The question is which of 11 nitrogen-doped crystals has a maximum gap near the Fermi level of 2.205 eV, within 0.100 eV. Candidates were calculated one after another with r2SCAN using the unnamed plane-wave code.

The change in volume per atom of each candidate, as known from earlier calculations, is listed in the following table.

```
candidate   crystal structure                     defect  change in volume (%)
SrS                 rock salt  N-doped, cell of 54 atoms                -1.041
TiO2                 P4_2/mnm  N-doped, cell of 24 atoms                 0.891
La2MgHfO6              P2_1/c  N-doped, cell of 40 atoms                 0.476
Al4SbAs2P               P-42m  N-doped, cell of 64 atoms                -1.965
HfSi4C5                   I-4  N-doped, cell of 40 atoms                -0.579
AlIn5As2P4                 Cm  N-doped, cell of 36 atoms                -2.915
La2Si2O7               P2_1/m  N-doped, cell of 44 atoms                 0.931
Na2Cu2TeO6               C2/m  N-doped, cell of 44 atoms                 0.366
GeSnO4                   P2/c  N-doped, cell of 24 atoms                 1.052
KAuS                     Cmcm  N-doped, cell of 24 atoms                -1.121
ZnWO4                    P2/c  N-doped, cell of 24 atoms                 0.927
```

Among nitrogen-doped crystals, a larger change in volume per atom has been found in earlier results to go mostly with a larger maximum gap near the Fermi level, and the choice of candidates was guided accordingly.

The calculation for N-doped HfSi4C5, taken first, gave 1.999 eV. As the value fell short of the target, N-doped Na2Cu2TeO6, whose change in volume per atom is larger at 0.366 %, was calculated next and gave 0.695 eV. The result for N-doped Na2Cu2TeO6 moved away from the target, contrary to the rule of thumb, so the change in volume per atom does not alone determine the outcome. The search was continued. A crystal with a larger change in volume per atom was needed after this low value, and N-doped GeSnO4, at 1.052 %, was calculated, giving 2.153 eV. This crystal was therefore identified as the one sought, after three runs.